The target is a mean nearest-neighbour distance of 2.373 Å for AlP (zinc blende), with a tolerance of 0.001 Å. The setting varied is the biaxial strain in the (001) plane. Each run uses revPBE+D3 in SIESTA 5.4.2. Calculations are available only at -1, -0.5, 0, +0.5 and +1 %.

A first calculation at 0 % yields 2.368 Å. A result that is too low calls for a change of setting. The change is chosen because stretching a crystal usually moves its atoms apart. +1 % is taken next. It yields 2.376 Å. The last two runs define a straight line. It meets the target at about +0.63 %. The next run is at +0.5 %, the nearest available setting, and gives 2.372 Å. This is within the tolerance. The search ends here.

The runs described above are listed below in the order in which they were made.

```
strain (%)  mean nearest-neighbour distance (Å)
0                                         2.368
1                                         2.376
0.5                                       2.372
```